### Si7Sn (P-43m): search over biaxial strain in the (001) plane for a target volume per atom

Goal: a volume per atom of 22.144 Å³ (within 0.030 Å³) for Si7Sn (P-43m), to be reached by adjusting the biaxial strain in the (001) plane. All runs used PBE in GPAW 26.7.0. We could run the calculations at -1, -0.5, 0, +0.5 and +1 %, and at no other settings.

A first calculation at -1 % gave 21.867 Å³. The value so far was too low. Since stretching a crystal usually gives it more volume, the next run used -0.5 %, on the side this pointed to, and gave 22.005 Å³.

A straight line through the last two runs reached the target at about 0.00 %. The nearest available setting was 0 %, which gave 22.142 Å³. This result was close enough to the target of 22.144 Å³, within the tolerance, and the search was finished.